The search covers 15 films with (001) faces and looks for an ionisation energy of 7.92 eV ± 0.20 eV. Each candidate gets its own LDA calculation in GPAW. These calculations use structures relaxed earlier with r2SCAN.

Earlier calculations supply the band gaps listed here for all candidates.

```
candidate	crystal structure	film	band gap (eV)
KHgSe(001)	C2/m	21.7 Å	0.7
Li2SO4(001)	P2_1/c	7.9 Å	5.8
SiO2(001)	C2/c	13.7 Å	2.1
MgHf2O5(001)	Cmcm	10.4 Å	3.6
Pb3TeSe2(001)	Immm	13.2 Å	0.8
KSbS2(001)	C2/c	14.6 Å	1.2
TiO2(001)	P2_1/c	10.0 Å	2.6
BaO(001)	rock salt	13.7 Å	2.0
PbSe(001)	rock salt	12.5 Å	1.0
MgC2(001)	I4/mmm	14.1 Å	2.0
GaAs(001)	Pa-3	3.5 Å	1.7
SnO2(001)	Fd-3m	6.7 Å	1.2
PbF2(001)	Pnma	7.6 Å	4.3
CdCl2(001)	Pnnm	5.8 Å	2.3
HfO2(001)	P4_2/mnm	9.6 Å	3.9
```

The choice follows a trend seen in earlier results for films with (001) faces. Those with a larger band gap mostly have a higher ionisation energy.

For CdCl2(001), the first candidate, the calculation gives 7.51 eV. Since the value is too low, we choose TiO2(001), whose band gap is larger at 2.6 eV. Its result is 8.00 eV. The target is met by TiO2(001), at 8.00 eV.